Here's the question: at which biaxial strain in the (0001) plane does the minimum direct gap of GeC (wurtzite) reach 2.701 eV, to within 0.020 eV? We answer it with GFN1-xTB calculations in tblite. Our options for the calculation are -1, 0, +1 and +2 %. Any answer has to be one of these.

The first run, at 0 %, gives 2.983 eV.

Too high, then. With a single point there's no telling which direction helps, so we try +2 % and get 2.689 eV.

That is within the tolerance, so we stop.